Exercise: tuning the minimum direct gap of CsPbBr2Cl (P4/mmm) through the pressure

Exercise: find the pressure for which the minimum direct gap of CsPbBr2Cl (P4/mmm) equals 1.33 eV to within 0.02 eV. We use LDA, as implemented in ABINIT. All crystal structures had been optimized with PBE before the calculations. Runs are possible only at the settings 0, 0.5, 1, 1.5 and 2 GPa.

We begin at 0 GPa. The result is 1.65 eV. The first setting lies at the end of the range. Its value is too high. So the search continues on the one side that is left, with 0.5 GPa. This gives 1.57 eV. The linear estimate is 2.00 GPa. Of the available settings, 2 GPa is nearest. It yields 1.34 eV. The tolerance is met. The search took three runs.